**Biaxial strain in the (0001) plane as a control on the minimum direct gap of AlBAs2 (R3m)**

We sought the biaxial strain in the (0001) plane at which the minimum direct gap of AlBAs2 (R3m) reached 0.421 eV to within 0.020 eV, using TPSS calculations in VASP. The search was limited to the settings for which runs were possible, namely -2, -1, 0, +1 and +2 %.

We started at −2 %, which gave 0.736 eV. With the first run at one end of the range and its value too high, the remaining settings all lay on one side. We ran −1 % next and obtained 0.671 eV. A linear estimate from the last two runs put the target near +2.8 %, so we ran at +2 %, the closest setting available. It gave 0.432 eV. That result lay close enough to the target of 0.421 eV, so no further runs were made.